At which share of Te replaced by S does the lattice parameter c of BiSb3Te4Se2 (Cm) reach 7.1430 Å, within 0.0200 Å? Calculations with PBE+D3(BJ) in VASP 6.6.1 answer this. Values are available at 0, 25, 50, 75 and 100 %. Other settings have no entries.

The search begins at 100 %, with a result of 6.8583 Å. The first run used a setting at one end of the range. Its result was too low. Only settings on one side are left. The next run uses 50 % and gives 7.0243 Å. A linear estimate from the last two runs gives about 14 %. We run at the nearest setting, 25 %, and get 7.1488 Å. This is within the tolerance. The search ends here.